Consider 10 crystals of space group P3m1. Using PBEsol in VASP 6.6.1, we calculate the maximum zone-centre phonon frequency without LO shift candidate by candidate until one reaches 354.2 cm⁻¹ within 20.0 cm⁻¹.

For each candidate we already know the mean atomic mass, as shown in the following table.

| candidate | mean atomic mass (u) |
|---|---|
| LuGaO3 | 58.54 |
| Zn2Cd4Se3S3 | 76.12 |
| LaYO3 | 55.16 |
| CaZnO2 | 34.36 |
| HgPbTeSe | 153.59 |
| MgZnHgO3 | 56.38 |
| Ga3AlAs4 | 66.98 |
| ScAlIn2N4 | 44.70 |
| LuMgCuAs2 | 82.53 |
| SnC | 65.36 |

Earlier results for crystals of space group P3m1 show that mean atomic mass and maximum zone-centre phonon frequency without LO shift mostly move in opposite directions, so that a higher mean atomic mass tends to go with a smaller value of maximum zone-centre phonon frequency without LO shift. We use this to guide the choice among the candidates.

Beginning with LuGaO3, we find 683.2 cm⁻¹.

We are above the target and therefore move to a higher mean atomic mass. For HgPbTeSe, at 153.59 u, we find 145.1 cm⁻¹.

We are below the target and therefore move to a lower mean atomic mass. For LuMgCuAs2, at 82.53 u, we find 319.4 cm⁻¹.

A straight line through the last two results puts the target at a mean atomic mass of about 68.34 u. Of the candidates left, Ga3AlAs4 comes nearest with 66.98 u, and it gives 364.1 cm⁻¹.

The result meets the condition, so this is the crystal sought, found after four runs.